We seek the pressure that brings the density of Ba2ZrTiO6 (Pmm2) to 6.238 g/cm³, within 0.020 g/cm³, using PBE calculations in VASP 6.6.1. Given: calculations can be carried out at 0, 3, 6, 9 and 12 GPa and at no intermediate or further setting.

First result, at 0 GPa, is 5.888 g/cm³. The value is too low. Given that pressure raises the density, the appropriate next setting is 3 GPa. The run with 3 GPa gives 6.016 g/cm³. A straight line through the last two runs reaches the target at about 8.2 GPa. The nearest available setting is 9 GPa, which gives 6.244 g/cm³. This is within the tolerance, and the search ends.